Goal of this workflow: among 9 films that contain antimony, find one whose ionisation energy is within 0.020 eV of 5.606 eV. The candidates are calculated one at a time in VASP 6.6.1 at the HSE06+D3(BJ) level. We started from structures that had been relaxed with r2SCAN.

The table below lists the band gap of each candidate, taken from earlier calculations.

```
candidate          crystal structure    film  band gap (eV)
In2SbP(11-20)                   P3m1   8.9 Å          1.650
Ga4Sb3As(010)                     Cm   6.4 Å          0.614
In3Sb2As(100)                  I-4m2   6.8 Å          0.762
GaIn2SbAs2(010)                 Imm2  19.3 Å          0.957
Ga2InSbAs2(11-20)               P3m1   6.4 Å          0.894
Ga3Sb2As(010)                   Imm2  19.0 Å          0.978
GaIn2Sb2As(010)                 Imm2  19.9 Å          0.505
Al2InSb2As(010)                   Cm   4.4 Å          2.144
AlIn2SbAs2(100)                 Imm2   8.7 Å          1.625
```

Earlier results for films that contain antimony show that those with a larger band gap mostly have a higher ionisation energy. This guides which candidate to try next.

The first candidate is In3Sb2As(100), and its ionisation energy comes out at 4.994 eV.

The result is below the target. Next is Al2InSb2As(010), whose band gap is larger at 2.144 eV, and it comes out at 5.600 eV.

Since the value is within the tolerance, this is the crystal the search was meant to find.